Goal: find the shear strain between [010] and [100] at which the mean nearest-neighbour distance of Zr4As5P3 (Pm) reaches 2.6446 Å, within 0.0010 Å. Calculations with LDA in VASP. Only 0, +0.75, +1.5 and +2.25 % are open for calculation.

At +1.5 % the result is 2.6294 Å. Below target. One run does not show which way to go, so +2.25 % is tried next: 2.6222 Å.

Straight-line estimate: -0.08 %. Next run at 0 %, the nearest available, returns 2.6440 Å. The target is met within tolerance after three runs. No further runs.